Which of 12 crystals that contain tin has a minimum direct gap of 2.1 eV, within 0.2 eV? We calculate the minimum direct gap one candidate at a time with HSEsol in VASP. The structures were relaxed beforehand with PBEsol. Each candidate's mean atomic mass is given here:

```
candidate   structure  mean atomic mass (u)
TiSnO3           P4mm                    43
SnPb3Te4          R3m                   156
Sc2SnPbO6         R-3                    51
SnPbTeSe          R3m                   133
SiGeSnPbO8         P2                    46
SnO2            Fd-3m                    50
Tl2Au2SnS4       Ibam                   117
Si2Sn              Cm                    58
KLaSn2O6       P4/mmm                    51
HfTiSn2O8       I-42m                    49
Sr2HfSnO6       Fm-3m                    57
TiSnPb2S6        Amm2                    77
```

Earlier results for crystals that contain tin show that a higher mean atomic mass mostly goes with a smaller minimum direct gap. This guides the choice.

The first candidate is Sr2HfSnO6. Its minimum direct gap comes out as 5.7 eV.

Above target. SnPbTeSe has a higher mean atomic mass, 133 u, and gives 0.3 eV.

A straight line through the last two results puts the target at a mean atomic mass of about 108 u. Of the remaining crystals, Tl2Au2SnS4 comes nearest (117 u). It gives 2.0 eV.

That matches 2.1 eV. The search ends after three runs.